Setting the lattice parameter b of BaPbNCl (Pmm2) by adjusting the pressure

At which pressure does the lattice parameter b of BaPbNCl (Pmm2) reach 5.6264 Å, within 0.0090 Å? Calculations with r2SCAN in VASP 6.6.1 answer this. Keep in mind that the crystal can be computed at 0, 1.5, 3, 4.5 and 6 GPa only.

We start at 6 GPa. The result is 5.4967 Å.

It is known that pressure usually shortens the lattice parameters. Since the value so far is too low, this points the search toward 3 GPa, and that setting gives 5.5803 Å.

The linear estimate from the last two runs is about 1.3 GPa. The closest setting we can use is 1.5 GPa, and there the result is 5.6271 Å.

Since this value lies within the tolerance, no further run is needed.